The aim is to find, among 9 crystals that contain magnesium, one with a band gap of 4.130 eV to within 0.200 eV. Each candidate is calculated in turn with r2SCAN in GPAW. Structures used here come from earlier relaxations with LDA. We start from the mean atomic mass of each candidate, already available and shown below.

```
candidate    structure  mean atomic mass (u)
MgSnO3             R-3                  38.2
MgCuAg            Imma                  65.2
MgSiO3             R-3                  20.1
MgCu2      cubic Laves                  50.5
SrMgO2            R-3m                  36.0
MgTiO3             R-3                  24.0
MgAg2      cubic Laves                  80.0
MgGeO3             R-3                  29.0
Mg4Te3Se          P3m1                  69.9
```

For crystals that contain magnesium, earlier results link a higher mean atomic mass to a smaller band gap in most cases. Candidates are picked with this in mind.

The first candidate is Mg4Te3Se, and its band gap comes out as 2.762 eV. This is too low, so the next candidate has a lower mean atomic mass: MgCuAg, with 65.2 u. It gives 0.000 eV. MgCuAg did not follow the expected trend: its result lies further from the target. Other factors besides the mean atomic mass matter, and the search continues. Since the value is below the target, we turn to MgGeO3, with a lower mean atomic mass of 29.0 u. It returns 4.991 eV. Linear estimate from the last two results: a mean atomic mass of about 35.2 u. The nearest remaining candidate, SrMgO2 at 36.0 u, gives 4.196 eV. The result is close enough to 4.130 eV, and this crystal completes the search.